**Finding a chosen minimum direct gap among crystals that contain phosphorus**

Goal: among 11 crystals that contain phosphorus, find one with a minimum direct gap of 1.661 eV (tolerance 0.200 eV). Each candidate is calculated separately in CP2K at the revPBE+D3(BJ) level. Structures used here were first relaxed at the PBEsol level. Candidates with their known mean atomic mass:

| candidate | structure | mean atomic mass (u) |
|---|---|---|
| Ga5AsP4 | R3m | 54.74 |
| Al4GaAs4P | R3m | 50.83 |
| Ba8P4H2O | I4/mmm | 82.70 |
| Al3Sb2P | I-4m2 | 59.24 |
| AlGa2In2P5 | R3m | 55.09 |
| BPO4 | P1 | 17.63 |
| Al3GaInP5 | Imm2 | 42.04 |
| B6P | R-3m | 13.69 |
| GaAlP2 | Pmc2_1 | 39.66 |
| BPO4 | P3_121 | 17.63 |
| AlIn2P3 | I-4m2 | 58.26 |

For crystals that contain phosphorus, earlier results link a higher mean atomic mass with a smaller minimum direct gap in most cases. Candidates are picked with this in mind.

Run 1 is Al3Sb2P. Result: 0.917 eV.

The result lies below the target. The next candidate therefore has a lower mean atomic mass: Ga5AsP4, at 54.74 u, which gives 1.396 eV.

By a straight-line estimate the target lies at a mean atomic mass of about 52.25 u. Next is Al4GaAs4P (50.83 u), the closest left: 1.363 eV.

Al4GaAs4P does not fit the trend and moves the value away from the target. The mean atomic mass cannot be the whole story. To bring the value up, Al3GaInP5 is chosen (mean atomic mass 42.04 u, lower). Result: 1.538 eV.

This crystal fits the target, and the search ends after four runs.